Goal: among 11 crystals that contain zinc, a crystal with a band gap of 1.765 eV (within 0.100 eV). Each candidate was run singly with rSCAN in VASP 6.6.1. Before these runs, the structures had been relaxed using LDA. The table gives the known mean atomic mass of every candidate.

| candidate | mean atomic mass (u) |
|---|---|
| Mg2ZnO3 (P-3m1) | 27 |
| MgZnO2 (P-4m2) | 30 |
| Zn2SeS (P4/mmm) | 60 |
| ZnCu2SiS4 (I-42m) | 44 |
| MgZnO2 (Cmmm) | 30 |
| MgZn3PbS5 (R3m) | 59 |
| ZnCuO2 (P-4m2) | 40 |
| Zn3TeC (Pmmm) | 67 |
| ZnCu2SiTe4 (I-42m) | 91 |
| ZnCdTeSe (Pmm2) | 96 |
| Zn3SeC (Pmmm) | 57 |

Previous results for crystals that contain zinc had shown that the band gap was mostly smaller where the mean atomic mass was higher. This was used to pick candidates.

The first crystal calculated was MgZnO2 (Cmmm), with a result of 2.620 eV. Too high, so a crystal with a higher mean atomic mass was taken next: ZnCu2SiS4 (mean atomic mass 44 u). It gave 1.825 eV. That matched the target of 1.765 eV within the tolerance, and the search among crystals stopped here.